At which biaxial strain in the (0001) plane does the density of Sb2TeSe2 (R-3m) come to 5.901 g/cm³, within 0.007 g/cm³? This question is answered here with PBE+D3 calculations in SIESTA. Only the settings 0, +1, +2 and +3 % were available for the runs.

I started with a run at 0 %, which gives 5.949 g/cm³. Physics gives a clear hint here: stretching a crystal usually lowers its density. With the value too high, the next setting to try was +1 %, and it produced 5.902 g/cm³. This value is sufficiently close to the target, and so no further runs were needed.